Our task is to find a crystal. It should have a transverse speed of sound of 2.591 km/s, within 0.200 km/s. The candidates are 14 crystals with the rock-salt structure, and we calculate them one by one with WC in SIESTA 5.4.2. Earlier calculations give the volume per atom of each candidate. The table below lists these values.

```
candidate  volume per atom (Å³)
NiO                       8.873
CsH                      30.707
CdS                      19.637
NbC                      11.123
RbH                      26.148
PbTe                     33.837
HfN                      11.454
MgO                       9.555
CdSe                     22.229
TiC                       9.984
GaN                       9.630
HgTe                     26.412
NbN                      10.638
ZrAs                     19.911
```

We can use earlier results for crystals with the rock-salt structure. In these, a larger volume per atom usually comes with a lower transverse speed of sound. So the volume per atom helps us choose.

We start with HfN. The calculation gives 3.430 km/s.

The value lies above the target. The next candidate should have a larger volume per atom. CdS has 19.637 Å³, and it gives 2.506 km/s.

That is a match. The crystal meets the target of 2.591 km/s, and the search ends after two runs.